### Looking through crystals of three elements for the right minimum direct gap

The task is to find which of 11 crystals of three elements has a minimum direct gap of 1.7 eV, within 0.1 eV. We shall calculate the minimum direct gap with G0W0@PBEsol in VASP 6.6.1, taking one candidate after another. The crystal structures used here had already been relaxed with PBEsol, which is a different method. Before we start, here is the mean atomic mass of each candidate, which is known in advance.

\begin{tabular}{lrr}
\hline
candidate & structure & mean atomic mass (u) \\
\hline
CaCN2 & R-3m & 20.0 \\
ZrPdSi & half-Heusler & 75.2 \\
AlInO3 & P6\_3/mmc & 38.0 \\
K2CdH4 & I4/mmm & 27.8 \\
Ga3AlN4 & P3m1 & 36.5 \\
In2BN3 & P3m1 & 47.1 \\
Mg3CdS4 & P-43m & 39.2 \\
Zn2TeSe & P3m1 & 84.3 \\
VCoSi & half-Heusler & 46.0 \\
ZrTiO4 & P-4m2 & 33.8 \\
SrLiAs & P-6m2 & 56.5 \\
\hline
\end{tabular}

For crystals of three elements, earlier results suggest that the minimum direct gap is mostly smaller where the mean atomic mass is higher. This is our guide in choosing the next candidate. First, SrLiAs: the calculation gives 1.5 eV. Since the value is too low, we look for a lower mean atomic mass. In2BN3 has 47.1 u, and its result is 0.9 eV. Against the rule of thumb, In2BN3 takes us further from the target. This shows that mean atomic mass is not the only thing that matters, but we continue. Since the value is too low, we look for a lower mean atomic mass. AlInO3 has 38.0 u, and its result is 4.4 eV. If we draw a straight line through the last two results, the target falls at a mean atomic mass of roughly 45.0 u. The closest remaining candidate is VCoSi (46.0 u), which gives 1.7 eV. This lies within the tolerance, so we have found our crystal after four runs.